Screening crystals of space group C2/c that contain oxygen by mean nearest-neighbour distance

We look for a crystal with a mean nearest-neighbour distance of 1.571 Å within 0.020 Å among 8 crystals of space group C2/c that contain oxygen. Each candidate gets its own SevenNet-0+D3(BJ) calculation in SevenNet. For each candidate, the mean atomic mass is already known:

```
candidate	mean atomic mass (u)
CuSe2O5	37.7
YTaO4	55.6
SiO2	20.0
ZnP2O6	24.8
Zr3HfO8	48.3
Li6Hf2O7	34.0
FeC5O5	17.8
Ce3ZrO8	53.3
```

Earlier results for crystals of space group C2/c that contain oxygen show that those with a higher mean atomic mass mostly have a larger mean nearest-neighbour distance. We use this to guide the choice. We start with Zr3HfO8, which gives 2.076 Å. Too high, so we turn to a lower mean atomic mass and pick ZnP2O6 (24.8 u). The result is 1.580 Å. With this the target 1.571 Å is reached, and this crystal is our answer. The search uses two runs.